At which pressure does the lattice parameter a of NiB (Cmcm) reach 2.866 Å, within 0.002 Å? This is answered by calculations with PBEsol in VASP. The admissible settings are 0, 3, 6, 9 and 12 GPa, and no values between them are computed.

Starting at 0 GPa, the calculation gives 2.891 Å. Result so far: too high. Physical basis for the next step: pressure usually shortens the lattice parameters. Next setting: 6 GPa, giving 2.865 Å. The result lies within the tolerance of the target value, and the search stops after two runs.